## Selecting from crystals of space group Imm2 by density

The task: find one of 10 crystals of space group Imm2 whose density is 8.18 g/cm³, within 0.10 g/cm³. We calculate candidates one by one with Stillinger-Weber in LAMMPS.

The table gives the known mean atomic mass of each candidate.

```
candidate     mean atomic mass (u)
Cd4HgTe4S                   119.27
Hg3Te2Se                    155.99
Zn3Se2S                      64.36
ZnCd4S5                      67.53
Cd2Hg3Te3Se2                136.73
Zn2HgSe3                     94.71
Hg3Se2S                     131.96
ZnCd3SeS3                    72.22
Zn2CdSe2S                    72.20
Cd3Se2S                      87.87
```

We draw on earlier results for crystals of space group Imm2. In these, a higher mean atomic mass mostly means a higher density. That steers the choice. Candidate one is Zn2CdSe2S. The calculation gives 5.12 g/cm³. Too low. Hg3Te2Se has a higher mean atomic mass, 155.99 u. Its result is 8.16 g/cm³. This is the crystal we are looking for, so the search ends.